Which of 11 crystals of space group Cm that contain oxygen reaches a band gap of 4.18 eV? A deviation of up to 0.10 eV is accepted. The candidates are calculated one after the other, using LDA in CP2K.

For each candidate, the mean nearest-neighbour distance was calculated earlier. The table below collects these values.

| candidate | mean nearest-neighbour distance (Å) |
|---|---|
| LaYSc2O6 | 2.0797 |
| Mg2GeSnO4 | 1.9725 |
| Zn2AlAgSO3 | 1.9344 |
| ScAlO3 | 1.8741 |
| Zn2CdO3 | 1.9824 |
| SiGeN2O | 1.6934 |
| Zn3CdHg2O6 | 2.0171 |
| Zn2Al3GaO8 | 1.8864 |
| Mg3ZnO4 | 1.9591 |
| ZrTi3O8 | 1.8604 |
| Zn2GaIn3O8 | 1.9896 |

Guide for the search: earlier results for crystals of space group Cm that contain oxygen. In these, the band gap is mostly smaller where the mean nearest-neighbour distance is larger.

ZrTi3O8 is calculated first. It gives 2.84 eV. Since the value is too low, SiGeN2O follows. Its mean nearest-neighbour distance of 1.6934 Å is smaller. The calculation gives 4.15 eV. This crystal matches the target of 4.18 eV. The search is complete after two runs.